Which of 10 crystals of four elements has a maximum zone-centre phonon frequency without LO shift of 233.4 cm⁻¹, within 20.0 cm⁻¹? The maximum zone-centre phonon frequency without LO shift is calculated with PET-OMat-S in UPET 0.3.1, one candidate at a time. The table below collects the volume per atom for every candidate, as found in earlier calculations.

| candidate | structure | volume per atom (Å³) |
|---|---|---|
| La2NiSiTe6 | P4/mmm | 29.1 |
| Mg3Zn3Ga4N8 | C2 | 12.2 |
| AlIn6Sb3As4 | R3m | 31.7 |
| Sr2Cu2SiGe | Pmm2 | 23.3 |
| ErYInCd | F-43m | 26.0 |
| Co2CuAg3Sn2 | P-4m2 | 16.2 |
| Sc2Ga3BN6 | Cm | 11.4 |
| NbWMoSi6 | I4mm | 14.0 |
| HgPbSeS | P3m1 | 33.7 |
| PdPt2IrSi4 | Pm | 15.0 |

The choice is guided by a trend seen earlier for crystals of four elements. Those with a larger volume per atom mostly show a lower maximum zone-centre phonon frequency without LO shift.

First calculated: AlIn6Sb3As4, giving 302.2 cm⁻¹. Too high, so a larger volume per atom is wanted next. HgPbSeS, with 33.7 Å³, gives 223.2 cm⁻¹. This crystal is the one that was looked for, so the search stops here.